The target was a bulk modulus of 293.4 GPa, within 10.0 GPa, among 10 crystals of space group Pm-3m. Calculations used PBEsol in VASP 6.6.1, one candidate at a time. Earlier calculations had already given the mean nearest-neighbour distance for every candidate. These values are shown in the table.

| candidate | mean nearest-neighbour distance (Å) |
|---|---|
| Y4P3S | 2.7833 |
| Nb4C3N | 2.2155 |
| Cs3RbBr4 | 3.5638 |
| Zr3InN4 | 2.2988 |
| CsRb3Br4 | 3.4769 |
| Cs3RbCl4 | 3.4142 |
| Cs3RbF4 | 2.9430 |
| ZrHf3N4 | 2.2533 |
| Sc3GaPb | 2.7075 |
| Zn4Te3Se | 2.7882 |

The choice of candidates followed a trend seen in earlier results for crystals of space group Pm-3m: where the mean nearest-neighbour distance was larger, the bulk modulus was mostly lower. The search began with Cs3RbCl4, which gave 15.2 GPa. Too low. A smaller mean nearest-neighbour distance was sought, and ZrHf3N4, at 2.2533 Å, gave 287.5 GPa. It matched 293.4 GPa within the tolerance, which identified it as the crystal looked for. The search took two runs.